**Exercise: adjusting the biaxial strain in the (001) plane to set the volume per atom of BaZrO3 (cubic perovskite)**

For BaZrO3 (cubic perovskite), which biaxial strain in the (001) plane gives a volume per atom of 15.54 Å³, to within 0.05 Å³? Calculations with PBE, run in VASP, will tell us. The set of available settings is limited to 0, +1.5, +3 and +4.5 %.

A first run at 0 % yields 15.20 Å³. The value so far is too low. Since stretching a crystal usually gives it more volume, the next setting should be +3 %, which gives 15.89 Å³. From a straight line through the two most recent points, the target lies near +1.5 %. At +1.5 %, the nearest available setting, the result is 15.54 Å³. This result is close enough to the target, so no further runs are needed.